This search looked for the pressure that gave BaSrZr2O6 (P4/mmm) a lattice parameter a of 4.111 Å, within 0.004 Å. The lattice parameter a was calculated with LDA, using VASP 6.6.1. Runs were possible only at the settings 0, 3, 6 and 12 GPa, so the calculations were limited to these values.

A first run was made at 0 GPa. It gave 4.132 Å. At this point the value was too high. From physics, pressure usually shortens the lattice parameters. Following this, 3 GPa was run next and gave 4.109 Å. This result was close enough to the target of 4.111 Å, and the search was stopped after two runs.